Runs with SevenNet-l3i5 in SevenNet 0.13.0 are made on 11 crystals that contain aluminium, one candidate at a time, to find one with a Young's modulus of 95.9 GPa to within 8.0 GPa.

For each candidate, the volume per atom from previous calculations is listed below.

| candidate | volume per atom (Å³) |
|---|---|
| AlGaIn2Sb4 (P-4m2) | 33.15 |
| Al3In2CuO8 (Cm) | 11.39 |
| VAl3O6 (R-3) | 9.25 |
| AlPt2 (P6_3/mmc) | 15.06 |
| La2YAlO6 (Pm) | 17.22 |
| Al2Cl3F3 (Fmmm) | 17.59 |
| Al3GaPb2O8 (P1) | 14.99 |
| AlBSbAs (R3m) | 21.15 |
| AlIn2P2N (Imm2) | 19.99 |
| LaYAl2O6 (Fm-3m) | 10.70 |
| LuTa2AlO8 (P2) | 11.55 |

For crystals that contain aluminium, earlier data show a lower Young's modulus mostly accompanying a larger volume per atom. That trend informs which candidate comes next.

The calculation for AlPt2, the first candidate, gives 77.8 GPa.

Too low. Moving to a smaller volume per atom, we try Al3GaPb2O8 (14.99 Å³), which gives 86.4 GPa.

As the result is below the target, the next candidate should have a smaller volume per atom. LuTa2AlO8, at 11.55 Å³, comes out at 177.8 GPa.

Left the search there after three runs. On present results and the search rule, the wanted volume per atom lies between 11.55 Å³ and 14.99 Å³, but no candidate left untried comes within those bounds. The nearest miss was Al3GaPb2O8 at 86.4 GPa.